The volume per atom of PtTeSe (P3m1) as a function of pressure, with a search for a target value

Here I determine, with PBE+D3(BJ) calculations in VASP, the pressure at which PtTeSe (P3m1) has a volume per atom of 21.48 Å³ within 0.03 Å³. I could only run the calculations at 0, 0.5, 1, 1.5 and 2 GPa.

Starting at 1.5 GPa, I get 21.36 Å³. So far the result is too low, and pressure lowers the volume per atom. I therefore tried 1 GPa next and got 21.49 Å³. It meets the target of 21.48 Å³ within the tolerance, so I made no further runs.